Si3SnO8 (Pmmm): reaching a set volume per atom by adjusting biaxial strain in the (001) plane

This part concerns Si3SnO8 (Pmmm). Using rigid-ion Morse calculations in LAMMPS, I search for the biaxial strain in the (001) plane at which its volume per atom is 9.37 Å³, give or take 0.03 Å³. For this question I am limited to the settings -2, -1, 0, +1 and +2 %, and I cannot place runs between them.

My first calculation was at 0 %. The result is 9.22 Å³. The value so far was too low. Since stretching a crystal usually gives it more volume, I moved to +1 %, on the side this points to, and obtained 9.36 Å³. This meets the target within the tolerance, so I concluded the search after two runs.